### Which biaxial strain in the (0001) plane gives Co3Pt2 (P-3m1) the density we want?

The task is to find the biaxial strain in the (0001) plane at which Co3Pt2 (P-3m1) has a density of 14.52 g/cm³, within 0.03 g/cm³. I use MACE-MPA-0 in MACE for the calculations. You can choose among -1.5, -0.75, 0, +0.75 and +1.5 %, since these are the settings at which runs can be done.

Starting at 0 %, I obtain 14.25 g/cm³. The value so far is too low. Since stretching a crystal usually lowers its density, I know which side to search on, and I try −1.5 % next. It gives 14.51 g/cm³. This meets the target of 14.52 g/cm³ within the tolerance, and the search stops.